Out of 11 crystals that contain calcium, which one has a maximum zone-centre phonon frequency without LO shift of 430.36 cm⁻¹ (within 20.00 cm⁻¹)? To find out, we calculated the maximum zone-centre phonon frequency without LO shift for the candidates one after the other, using PET-OMAD-S in UPET 0.3.1. The table below lists the mean nearest-neighbour distance of each candidate, taken from earlier calculations.

| candidate | mean nearest-neighbour distance (Å) |
|---|---|
| CaLi4LaGe4 (C2/m) | 2.66 |
| CaSn2Sb2 (P-3m1) | 3.05 |
| CaMgSi2O6 (R-3) | 1.85 |
| CaHg2Bi2 (P-3m1) | 3.00 |
| CaZnO2 (P-4m2) | 2.06 |
| Ca2YPC (P4/mmm) | 2.58 |
| CaLi10Cd (P6/mmm) | 2.90 |
| CaSnB2O6 (R-3) | 1.55 |
| BaCaSb4 (Pm) | 3.07 |
| CaSe (rock salt) | 2.93 |
| CaZrO3 (cubic perovskite) | 2.22 |

For crystals that contain calcium, a larger mean nearest-neighbour distance usually goes along with a lower maximum zone-centre phonon frequency without LO shift, based on earlier results. This helped us choose the next candidate.

For BaCaSb4, our first candidate, we get a maximum zone-centre phonon frequency without LO shift of 187.36 cm⁻¹. The value is below the target, so we picked CaLi4LaGe4, which has a smaller mean nearest-neighbour distance (2.66 Å). Its result is 360.33 cm⁻¹. Following a straight line through the last two points, the target should be at a mean nearest-neighbour distance of roughly 2.49 Å. Ca2YPC (2.58 Å) is the closest remaining candidate, and it gives 427.32 cm⁻¹. So this is the crystal we were looking for.